## Pressure needed for a given volume per atom of Y8Te3SO8 (P4/mmm)

This search looks for the pressure at which Y8Te3SO8 (P4/mmm) has a volume per atom of 17.272 Å³, within 0.060 Å³. Each run uses PET-OMAD-S+D3(BJ) in UPET 0.3.1. Runs are available only at 0, 2, 4 and 8 GPa.

The first run, at 4 GPa, gives 16.584 Å³.
So far the result is too low. Because pressure lowers the volume per atom, the search moved to 0 GPa. That run gave 17.302 Å³.
No further runs are needed. The tolerance is met.
Between the runs, interpolation gives about 0.17 GPa for exactly 17.272 Å³.